**Which biaxial strain in the (11-20) plane gives V2O3 (R-3c) the in-plane stress we want?**

For V2O3 (R-3c), the aim is an in-plane stress of −1.9 GPa, within 0.3 GPa. The question is what biaxial strain in the (11-20) plane gets there, and MS-B86bl calculations in VASP answer it. Runs are possible at -1, -0.5, +0.5 and +1 %, and at no other settings.

A first calculation is made at −1 %. It returns −2.7 GPa. It is well established that more stretching needs more tensile stress. Given that the current value is too low, +0.5 % is the natural next choice, and it yields 1.2 GPa.

A linear estimate puts the target at about −0.69 %. With −0.5 % as the closest available setting, the calculation returns −1.4 GPa. The two neighbouring settings −1 % and −0.5 % straddle the target of −1.9 GPa, but neither result is close enough to count. The smaller miss belongs to −0.5 %, with −1.4 GPa. Joining the two results with a straight line puts the target at about −0.69 %.